### A target minimum direct gap among crystals that contain antimony

Task: find, among 11 crystals that contain antimony, a crystal whose minimum direct gap is 1.2 eV (tolerance 0.1 eV). Method: PBE, program: GPAW, one candidate per run. The geometries come from an earlier relaxation with rev-vdW-DF2. Known in advance for every candidate: the mean atomic mass.

```
candidate,structure,mean atomic mass (u)
YGe2SbTe5,P3m1,110.44
BSbN2,P-3m1,40.15
Sb2TeO2,R3m,80.62
LiSbO2,P4mm,40.17
CuSn2SbF8,P4mm,47.89
WSiSb2O8,Pm,48.62
GeBi2Sb2Te7,P-3m1,135.61
Sn2BiSb3Te8,Cm,130.89
Sn2SbS2Cl3,Cmc2_1,66.21
TaPb2SbO6,Pmm2,81.31
Ge2SbAsTe5,P3m1,108.88
```

In earlier results for crystals that contain antimony, the mean atomic mass and the minimum direct gap mostly move in opposite directions: a higher mean atomic mass, a smaller minimum direct gap. This trend guides the search among the candidates.

For Sn2BiSb3Te8, the first candidate, the calculated minimum direct gap is 0.2 eV. The value is below the target. The next candidate, TaPb2SbO6, has a lower mean atomic mass of 81.31 u and yields 1.2 eV. The result is within the tolerance, so this is the crystal that was looked for.